Using r2SCAN in VASP, we calculate the density of states near the Fermi level of 17 crystals of space group P4/mmm that contain tin one by one until one reaches 0.403 states/eV per atom within 0.020 states/eV per atom. Earlier calculations give the mean nearest-neighbour distance of each candidate, as the table lists.

\begin{tabular}{lr}
\hline
candidate & mean nearest-neighbour distance (Å) \\
\hline
NiAu2Sn & 2.834 \\
HgSnTeS & 2.845 \\
Y6SnPb & 3.415 \\
Sr2TaSnO6 & 2.183 \\
CdSnSe2 & 2.921 \\
AgAu2Sn & 2.849 \\
CdSnS2 & 2.806 \\
CaIn2Sn & 3.291 \\
InAg6Sn & 2.945 \\
CaGe2Sn & 3.127 \\
CdSnTe2 & 3.106 \\
PrLuSn6 & 3.284 \\
ZnSnS2 & 2.718 \\
NiPd2Sn & 2.767 \\
In2Ag3Sn & 3.051 \\
SrAl2SnO6 & 1.987 \\
Ti3GeSnC3 & 2.267 \\
\hline
\end{tabular}

Earlier results for crystals of space group P4/mmm that contain tin show that those with a larger mean nearest-neighbour distance mostly have a higher density of states near the Fermi level. This guides the choice of candidates.

For HgSnTeS, the first candidate, we obtain a density of states near the Fermi level of 0.241 states/eV per atom. Too low. The next candidate, In2Ag3Sn, has a larger mean nearest-neighbour distance (3.051 Å) and yields 0.351 states/eV per atom. A linear estimate from the last two results suggests a mean nearest-neighbour distance of about 3.148 Å. Among those left, CaGe2Sn is closest with 3.127 Å. Its result is 0.409 states/eV per atom. The calculation on CaGe2Sn gives 0.409 states/eV per atom, which meets the target of 0.403 states/eV per atom. The search ends after three runs.